The aim here is to find the biaxial strain in the (110) plane at which Nb5Ge3 (I4/mcm) has a density of 8.69 g/cm³ to within 0.02 g/cm³. We address this with PBE in GPAW. Runs are available at -4.5, -3, -1.5 and 0 % and at no other settings.

The first run, at 0 %, gives 8.37 g/cm³. The value so far is too low. Since stretching a crystal usually lowers its density, the next run moved to -3 %, which gave 8.69 g/cm³. That result lies within the tolerance, and no further runs were needed. The search took two runs in total.